Goal: find which of 10 crystals of space group R-3 has a minimum direct gap of 4.0 eV, within 0.1 eV. Candidates are calculated one at a time with HSE06+D3 in VASP. Earlier calculations have already provided the mean nearest-neighbour distance of every candidate:

| candidate | mean nearest-neighbour distance (Å) |
|---|---|
| Cu2SnCl6 | 2.2789 |
| SiBiTe3 | 2.5988 |
| GeSbTe3 | 2.6481 |
| SiSbTe3 | 2.5838 |
| S | 2.0443 |
| MgPSe3 | 2.2941 |
| AsCl3 | 2.1854 |
| GeBr3 | 2.2856 |
| SnI3 | 2.6809 |
| SiI3 | 2.4132 |

The choice is guided by earlier results for crystals of space group R-3: there, a larger mean nearest-neighbour distance mostly means a smaller minimum direct gap. We start with SnI3. Its minimum direct gap comes out as 2.7 eV. The result is below the target, so the next candidate has a smaller mean nearest-neighbour distance. SiI3, at 2.4132 Å, gives 4.0 eV. This crystal fits the target within tolerance, so the search stops here.